**Searching crystals that contain oxygen for a wanted volume per atom**

Among 11 crystals that contain oxygen, we looked for one with a volume per atom of 12.7 Å³, within 0.2 Å³. The volume per atom was calculated with revPBE+D3(BJ) in VASP, candidate by candidate.

The mean atomic mass did not need calculating. It was known for all candidates, as follows.

```
candidate	structure	mean atomic mass (u)
SiO2	P4_12_12	20.0
HfSiO4	I4_1/amd	45.1
SnO2	R-3m	50.2
SnO2	fluorite	50.2
La2O3	P6/mmm	65.2
HgO	CsCl type	108.3
La2O3	P-3m1	65.2
CuO	C2/c	39.8
KTaO3	cubic perovskite	53.6
NiO	rock salt	37.3
CdO	rock salt	64.2
```

Among crystals that contain oxygen, a higher mean atomic mass had mostly gone with a larger volume per atom in earlier results. We used this to choose.

The first candidate was HfSiO4. Its volume per atom came out as 10.8 Å³.

That was too low. So a crystal with a higher mean atomic mass came next: SnO2 (R-3m), with 50.2 u. It gave 12.8 Å³.

The crystal matched the target. We stopped here.